We want to know at which biaxial strain in the (0001) plane the mean nearest-neighbour distance of Co (hcp) reaches 2.392 Å, within 0.005 Å. We answer this with MEAM calculations in LAMMPS 22 Jul 2025. Runs are available at -4.5, -3, -1.5 and 0 % and at no other settings.

A first calculation at 0 % returns 2.498 Å. The value obtained so far is too high. Since stretching a crystal usually moves its atoms apart, the next run uses -3 %, which gives 2.427 Å. Fitting a straight line through the last two runs, we expect the target near -4.5 %. The closest setting available is -4.5 %, and there the result is 2.390 Å. The result is close enough to the target of 2.392 Å, and no further runs are needed.